The search concerns Hg2TeS (P-4m2) and asks which biaxial strain in the (001) plane brings its in-plane stress to -0.29 GPa, within 0.04 GPa. The answer is obtained from PBE calculations in VASP 6.6.1. Calculations are available only at -1, -0.5, +0.5 and +1 %.

Starting at -1 %, the calculation gives -0.40 GPa. Because more stretching needs more tensile stress, a value that is too low points to -0.5 % as the next setting. This run gives -0.20 GPa. The results for -1 % and -0.5 %, two neighbouring settings, enclose the target of -0.29 GPa, and no setting between them is available. Neither result is within the tolerance. The closer one is -0.5 %, with -0.20 GPa, and a straight-line estimate reaches the target at about -0.72 %.